Searching among crystals that contain copper for a target formation energy

Which of 13 crystals that contain copper has a formation energy of -1.4792 eV/atom, within 0.0700 eV/atom, is settled here by calculating the candidates one after another with PBEsol in VASP. The following table gives the known mean atomic mass of every candidate.

| candidate | mean atomic mass (u) |
|---|---|
| CuGeAsTe (R3m) | 84.67 |
| Cu3Au3Sn2 (R-3m) | 127.37 |
| In2Co3Cu3Bi2 (Pmm2) | 101.50 |
| CaCu2 (I4/mmm) | 55.72 |
| CuAgPdSn (P2_1) | 99.14 |
| ScGa2Cu3O6 (C2/m) | 39.25 |
| MgCu2SeS2 (I-4m2) | 49.08 |
| Cu2SiSnO6 (R3) | 36.99 |
| TiMnCu2S4 (I-42m) | 44.77 |
| CuAgSn2 (P-3m1) | 102.21 |
| ZnCu2SnSeS3 (C2) | 60.79 |
| CoCu2GeSe4 (I-42m) | 71.82 |
| HfCu2WO6 (R-3) | 58.54 |

Among crystals that contain copper, a higher mean atomic mass has mostly gone with a higher formation energy in earlier results, and the choice of candidates follows this.

A first calculation for CaCu2 yields 0.0328 eV/atom. Since the value is too high, a crystal with a lower mean atomic mass is chosen next. This is Cu2SiSnO6, with 36.99 u, and it gives -1.4548 eV/atom. With this result inside the tolerance, the search among crystals ends after two runs.